### Protocol: selecting one of the films that contain arsenic by its work function

Aim: a crystal among 8 films that contain arsenic with a work function of 4.344 eV, within 0.030 eV. Method: PBE in SIESTA, one candidate at a time.

Before starting, I collect the known mean nearest-neighbour distance of each candidate from earlier calculations in a table.

```
candidate          crystal structure                     film  mean nearest-neighbour distance (Å)
SrPd2As2(100)                 I4/mmm                    6.7 Å                                 2.66
BaNiCuAs2(100)                 I-4m2                    4.2 Å                                 2.50
CsRb4Ca2As3(100)              I4/mmm                    8.2 Å                                 3.30
AlNi2As(100)                  Pmn2_1                    5.3 Å                                 2.37
Ca3Co6Ge2As4(101)                  –  11 Å, Ge at the surface                                 2.42
TaNbAsP(010)                    Imm2                   10.3 Å                                 2.54
SrFe2BiAs(101)                     –   8 Å, Bi at the surface                                 2.60
RuAs4(010)                    P2_1/c                    7.6 Å                                 2.46
```

Guide for the search: among films that contain arsenic, earlier results show that a larger mean nearest-neighbour distance mostly comes with a smaller work function.

I begin with CsRb4Ca2As3(100) and obtain a work function of 1.092 eV. The last value is too low. I continue with RuAs4(010), whose mean nearest-neighbour distance of 2.46 Å is smaller, and get 4.587 eV. The last value is too high. I continue with TaNbAsP(010), whose mean nearest-neighbour distance of 2.54 Å is larger, and get 4.351 eV. This crystal is the one I was looking for, so the search ends here.